At which biaxial strain in the (0001) plane does the band gap of Si3SnO8 (P3) reach 3.561 eV, within 0.006 eV? We answer this with PBE calculations in CP2K. The crystal structures were relaxed beforehand with PBEsol. Runs can be performed at -3, -1.5, 0, +1.5 and +3 %, but not at any intermediate setting.

A first run at 0 % gives 3.600 eV.

Too high so far. To see which way to move, we add a run at +3 %, giving 3.542 eV.

A straight line through the last two runs reaches the target at about +2.0 %. The nearest available setting, +1.5 %, gives 3.574 eV.

We close the search with +1.5 % as the best setting, at 3.574 eV, though it is outside the tolerance. The target of 3.561 eV lies between the results for the neighbours +1.5 % and +3 %, and a straight line between them meets it at about +2.1 %.